LDA calculations in SIESTA, one candidate at a time, are used to find which of 10 crystals that contain scandium reaches a formation energy of -1.5377 eV/atom within 0.0900 eV/atom.

Previously calculated mean nearest-neighbour distances of the candidates are given below.

| candidate | structure | mean nearest-neighbour distance (Å) |
|---|---|---|
| ScBiO3 | R3m | 2.0400 |
| Sc3InN | Pm-3m | 2.3710 |
| MgScAg2 | Heusler | 2.8420 |
| ScTaAl2As2 | F222 | 2.6642 |
| Sc4AlN5 | C2/m | 2.1547 |
| Sc3AgN | Pm-3m | 2.3483 |
| ScGaN2 | P-4m2 | 1.9938 |
| Sc3CoC4 | Immm | 1.8561 |
| YScO3 | R-3 | 2.0843 |
| YSc2InN4 | I-4m2 | 2.2220 |

For crystals that contain scandium, earlier results link a larger mean nearest-neighbour distance mostly to a higher formation energy. This guides the selection.

For MgScAg2, the first candidate, the formation energy is -0.3448 eV/atom.

Too high. A smaller mean nearest-neighbour distance is needed, so ScTaAl2As2 (mean nearest-neighbour distance 2.6642 Å) is calculated, giving -0.4600 eV/atom.

The result exceeds the target. Next is Sc3InN, with a smaller mean nearest-neighbour distance of 2.3710 Å, which yields -1.4863 eV/atom.

This crystal meets the target of -1.5377 eV/atom, ending the search after three runs.